This section determines the biaxial strain in its plane required for HfSn3S8 (single layer) to reach a film height of 2.96 Å within 0.01 Å. All runs were performed in Quantum ESPRESSO at the PBE level. Runs can be carried out at -1, 0, +1 and +2 % and at no other settings.

The first setting tested was +2 %, giving 2.89 Å. A value that was too low was obtained with the first run, which used an extreme setting. Settings on one side only are left to be tried. 0 % was run next and yielded 2.96 Å. This is within the tolerance of the target, and the search was ended after two runs.